**The band gap as a search criterion across crystals of space group C2 that contain oxygen**

We search 9 crystals of space group C2 that contain oxygen for a band gap of 6.04 eV. The tolerance is 0.20 eV. Candidates are calculated one after the other with HSEsol in VASP 6.6.1. All geometries had been optimized with PBE before this work. The known mean atomic masses of the candidates are as follows.

```
candidate   mean atomic mass (u)
Au2AsPO8                    52.3
MgSc6HfO12                  33.2
LuYSi2O7                    39.3
SiGeO4                      27.5
Li2TaNbO6                   38.4
ScInSi2O7                   29.8
Au2BiAsO8                   67.2
ZrSiO4                      30.6
MnZnSb2O7                   43.3
```

In earlier results for crystals of space group C2 that contain oxygen, a smaller band gap mostly comes with a higher mean atomic mass. Candidates are chosen with this in mind.

A first calculation, for Au2AsPO8, gives 3.29 eV. Since the value is too low, we try ZrSiO4. Its mean atomic mass of 30.6 u is lower. The result is 6.46 eV. A straight line through the last two results puts the target at a mean atomic mass of about 33.5 u. Of the remaining candidates, MgSc6HfO12 comes nearest, at 33.2 u. It gives 5.28 eV. The search found no matching crystal. Judging by the results and the guiding rule, the wanted mean atomic mass lies between 30.6 u and 33.2 u. The untried candidates all fall outside these limits. Of the computed crystals, ZrSiO4 came nearest, at 6.46 eV.